**Data on In2CuSnO6 (P-6m2): biaxial strain in the (0001) plane and the resulting volume per atom**

The aim is to find the biaxial strain in the (0001) plane at which the volume per atom of In2CuSnO6 (P-6m2) reaches 13.23 Å³, to within 0.02 Å³. The volume per atom is calculated with PBE in VASP. Calculations are available only at the following settings: -1.6, -0.8, 0, +0.8 and +1.6 %.

A first calculation at 0 % gives 13.03 Å³. Because stretching a crystal usually gives it more volume, a value that is too low points the search towards +0.8 %, where the result is 13.12 Å³.

A linear estimate from the last two runs puts the target at about +1.78 %. The closest setting available is +1.6 %, and it gives 13.23 Å³. As this falls within the tolerance, the search is complete.

For reference, the runs described above are tabulated here in the order in which they were performed.

<table>
<tr><th>strain (%)</th><th>volume per atom (Å³)</th></tr>
<tr><td>0</td><td>13.03</td></tr>
<tr><td>0.8</td><td>13.12</td></tr>
<tr><td>1.6</td><td>13.23</td></tr>
</table>